Which thickness of a film with (11-20) faces gives ZrHfN2 (P-6m2) a density of states near the Fermi level of 0.50 states/eV per atom within 0.01 states/eV per atom? Calculations with optB88-vdW in CP2K answer this. Before these calculations, the structures were relaxed with PBEsol. Runs are restricted to 4.7, 6.3, 7.9 and 9.4 Å, with no intermediate settings possible.

We start at 4.7 Å and obtain 0.64 states/eV per atom. Since the first run, at the extreme setting, came out too high, the search can only move in one direction. 7.9 Å comes next and gives 0.53 states/eV per atom. The last step did not go far enough. Continuing in the same direction to 9.4 Å yields 0.50 states/eV per atom. That matches the target of 0.50 states/eV per atom within the tolerance, and the search stops here.

The runs, in the order in which they were made:

\begin{tabular}{lr}
\hline
thickness (Å) & DOS within 0.2 eV of the Fermi level (states/eV per atom) \\
\hline
4.7 & 0.64 \\
7.9 & 0.53 \\
9.4 & 0.50 \\
\hline
\end{tabular}